Using GPAW with r2SCAN+D3(BJ), candidates from 8 crystals of two elements are calculated one by one until one has a minimum direct gap of 7.9 eV within 0.3 eV. Before the calculations, each structure was relaxed with PBEsol. Each candidate's mean atomic mass is known in advance and listed below.

```
candidate  structure  mean atomic mass (u)
SrF2        fluorite                  41.9
Ga2O3           C2/m                  37.5
InAs        wurtzite                  94.9
CaF2        fluorite                  26.0
Mg3Bi2         P-3m1                  98.2
Ga2O3           Cmcm                  37.5
InP         wurtzite                  72.9
MgF2        fluorite                  20.8
```

For crystals of two elements, a higher mean atomic mass has mostly gone with a smaller minimum direct gap in earlier results. The choice is guided by that.

Starting with Ga2O3 (C2/m) gives 3.0 eV.

That is too low, so a crystal with a lower mean atomic mass is next: MgF2, whose mean atomic mass is 20.8 u. It gives 8.0 eV.

This is the crystal that was looked for. It meets 7.9 eV, and the search needed two runs.